**Setting the density of InPtRuSb (Cm) through the biaxial strain in the (001) plane**

I looked for the biaxial strain in the (001) plane at which the density of InPtRuSb (Cm) reaches 11.63 g/cm³, within 0.03 g/cm³, by calculating it with r2SCAN in VASP. Only -1.2, 0, +1.2 and +2.4 % can be used as settings.

Starting at 0 %, I obtain 11.46 g/cm³.

I found the value to be too low. As stretching a crystal usually lowers its density, the next setting to try was −1.2 %, and it gave 11.62 g/cm³.

This is within the tolerance of the target, so I stopped the search here.